Which of 13 crystals of three elements has a band gap of 1.42 eV, to within 0.20 eV? We calculate the band gap one candidate at a time with WC in SIESTA. Earlier calculations give the formation energy for every candidate, as listed here.

```
candidate   structure  formation energy (eV/atom)
BaAu2O2      I4_1/amd                     -1.1937
Sr2SiO4        I4/mmm                     -3.0686
RbBiTe2      P6_3/mmc                     -0.6574
Co3Ni2Si10     I4/mmm                     -0.5200
RbTlTe2      P6_3/mmc                     -0.4270
Y3MgTl2         P-3m1                     -0.3892
Hg3TeS2         I-4m2                     -0.2336
InAgS2          I-42d                     -0.4805
HfTiC2           C2/m                     -0.9835
Ga6AsP5          C222                     -0.3816
LiYF4          I4_1/a                     -3.9107
HfTiSi       P6_3/mmc                     -0.6155
Al3GaSe6           R3                     -0.7856
```

The choice is guided by a trend seen in earlier results for crystals of three elements: a higher formation energy mostly means a smaller band gap.

1. We start with HfTiC2, which gives 0.00 eV.
2. We need a higher value, so we choose Sr2SiO4 with its lower formation energy of -3.0686 eV/atom. It gives 4.23 eV.
3. The result is above the target. Next is BaAu2O2, with a higher formation energy of -1.1937 eV/atom, which gives 1.60 eV.

This crystal meets the target of 1.42 eV, so the search stops after three runs.